Our task is to find, among 13 crystals that contain tungsten, a crystal whose mean nearest-neighbour distance equals 2.37 Å within 0.01 Å. Calculations with PBE+D3(BJ) in VASP are carried out for one candidate at a time.

We have at our disposal the mean atomic mass of each candidate, listed in the table below.

| candidate | structure | mean atomic mass (u) |
|---|---|---|
| NbW3Se4S4 | P-6m2 | 90.7 |
| ZrW3S8 | P-6m2 | 74.9 |
| NbW2S6 | Cm | 72.5 |
| W2SeS3 | Pmc2_1 | 90.5 |
| NbW3Se2S6 | P3m1 | 82.9 |
| W3SnTe5Se3 | Pm | 128.8 |
| W2SeS3 | P2_1/m | 90.5 |
| ReW2MoTe8 | Pm | 139.2 |
| ReW3Te2Se6 | Pmm2 | 122.2 |
| WMoS4 | Pmma | 68.0 |
| WMoTeSe3 | C2/m | 107.4 |
| W4Se3S5 | Pm | 94.4 |
| VWS4 | R3m | 60.5 |

For crystals that contain tungsten, earlier results indicate that the mean nearest-neighbour distance is mostly larger where the mean atomic mass is higher. The choice of candidate is guided accordingly. For ReW2MoTe8, the first candidate, the mean nearest-neighbour distance is found to be 2.72 Å. As the result is too high, we proceed to VWS4, whose mean atomic mass of 60.5 u is lower. The calculation gives 2.37 Å. This crystal is therefore the one sought, and the search ends here.